Finding the thickness of a film with (11-20) faces for a target ionisation energy in CdTe (wurtzite)

We look for the thickness of a film with (11-20) faces at which CdTe (wurtzite) has an ionisation energy of 5.418 eV. A deviation of up to 0.010 eV is accepted. The calculations use PBE+D3(BJ) in Quantum ESPRESSO. All structures had already been relaxed with PBE. This is a different method from the one used for the values. The available settings are limited to 4.7, 7, 9.3 and 11.6 Å.

At 11.6 Å, the first run gives 5.357 eV. The first run was made at a setting at one end of the range, and its value was too low, so only settings on one side remain. The next run therefore uses 9.3 Å, which gives 5.420 eV. This is within the tolerance of the target. The search stops here.